Which of the crystals of three elements has the wanted elastic constant C44

The question is which of 11 crystals of three elements has an elastic constant C44 of 36.0 GPa, within 5.0 GPa. We calculate the elastic constant C44 one candidate at a time, with PET-MAD-S 1.6 in UPET.

Earlier calculations give the volume per atom of each candidate, as listed below.

| candidate | structure | volume per atom (Å³) |
|---|---|---|
| HfTa3C4 | P4/mmm | 11.40 |
| ZrTiC2 | I4_1/amd | 11.76 |
| SrHfS3 | P3m1 | 23.49 |
| AlGa2Sb3 | I-4m2 | 29.12 |
| SiSn2Pb5 | P3m1 | 37.14 |
| WMoC | P3m1 | 12.48 |
| La4SbAs3 | Pm-3m | 30.69 |
| AlIn5P6 | P-4m2 | 24.78 |
| Cs4ZnCl6 | Im-3m | 41.88 |
| Ti3Nb2N5 | R-3m | 10.03 |
| InAgS2 | I-42d | 24.61 |

In earlier results for crystals of three elements, the volume per atom and the elastic constant C44 mostly move in opposite directions: a larger volume per atom tends to come with a lower elastic constant C44. This informs which candidate we take.

First we calculate Cs4ZnCl6 and obtain 12.4 GPa. Too low. The next candidate, La4SbAs3, has a smaller volume per atom of 30.69 Å³ and gives 29.2 GPa. A straight line through the last two results puts the target at a volume per atom of about 26.16 Å³. Of the remaining candidates, AlIn5P6 comes nearest (24.78 Å³), and it gives 43.9 GPa. Treating the last two results as lying on a straight line, we expect the target near a volume per atom of 27.96 Å³. We take AlGa2Sb3, whose volume per atom of 29.12 Å³ is closest, and get 36.0 GPa. This crystal satisfies the requirement, and we can stop after four runs.